I sought the biaxial strain in the (0001) plane at which the band gap of CaMg2Sb2 (P-3m1) comes to 0.38 eV with a tolerance of 0.02 eV, running PBEsol calculations in VASP at several settings. Calculations are available only at the following settings: 0, +1, +2 and +3 %.

The run at 0 %, with which I began, gives 0.68 eV. I began at one end of the range of settings, and the result there was too high. All remaining candidates lie on the opposite side, so the second run uses +2 %. It gives 0.47 eV. The straight line through the previous two results meets the target near +2.9 %. I chose +3 % as the closest setting and obtained 0.38 eV. This meets the target of 0.38 eV within the tolerance, which concludes the search.

Every run mentioned above is listed in the next table, in the sequence in which I carried them out.

```
strain (%)  band gap (eV)
0                    0.68
2                    0.47
3                    0.38
```